### Screening of crystals of space group I-4m2 that contain arsenic for lattice parameter a

For 12 crystals of space group I-4m2 that contain arsenic, the question is which one reaches a lattice parameter a of 4.150 Å within 0.010 Å. One candidate after another is calculated with PET-MAD-S 1.6+D3(BJ), using UPET. The mean atomic mass is already known for every candidate and is listed below.

| candidate | mean atomic mass (u) |
|---|---|
| AlGa2As3 | 65 |
| Ga3In2SbAs4 | 86 |
| Ga3In2As5 | 81 |
| Al3Ga2As5 | 60 |
| GaIn2As2N | 77 |
| GaIn2As2P | 80 |
| B3AsN2 | 23 |
| Al5As3P2 | 42 |
| Al3As2P | 44 |
| In3As2P | 88 |
| In5AsP4 | 77 |
| In5SbAs4 | 100 |

Guided by earlier results for crystals of space group I-4m2 that contain arsenic, in which a higher mean atomic mass mostly came with a larger lattice parameter a, the search picks its candidates accordingly.

The first candidate is Al5As3P2, with a calculated lattice parameter a of 3.939 Å.

Because the last result is too low, Al3Ga2As5 is chosen next for its higher mean atomic mass, 60 u. It yields 3.998 Å.

This is too low, so a crystal with a higher mean atomic mass comes next: AlGa2As3, whose mean atomic mass is 65 u. It gives 3.993 Å.

The result for AlGa2As3 moved away from the target, against the rule of thumb, so the mean atomic mass is not all that determines the outcome. The search continues. Since the result falls short of the target, the next candidate is GaIn2As2N, with a higher mean atomic mass of 77 u. Its result is 3.925 Å.

The rule of thumb fails for GaIn2As2N, whose result moved away from the target, indicating that the mean atomic mass does not account for everything. More candidates follow. Since the result falls short of the target, the next candidate is Ga3In2SbAs4, with a higher mean atomic mass of 86 u. Its result is 4.148 Å.

The result matches the target of 4.150 Å within the tolerance, so this is the crystal that was looked for.